Y2SiGeO7 (Pm): reaching a target density by varying the biaxial strain in the (001) plane

Target: a density of 4.32 g/cm³ for Y2SiGeO7 (Pm), within 0.01 g/cm³. The biaxial strain in the (001) plane is varied. Runs use MACE-MPA-0 in MACE. Runs are available only at -2, -1, 0, +1 and +2 %.

Starting at +2 % gives 4.15 g/cm³. The value so far is too low. Since stretching a crystal usually lowers its density, the next setting is +1 %. It gives 4.21 g/cm³. A straight line through the last two runs reaches the target at about −0.8 %. The nearest setting available is −1 %. It gives 4.32 g/cm³. This meets the target of 4.32 g/cm³. No further runs.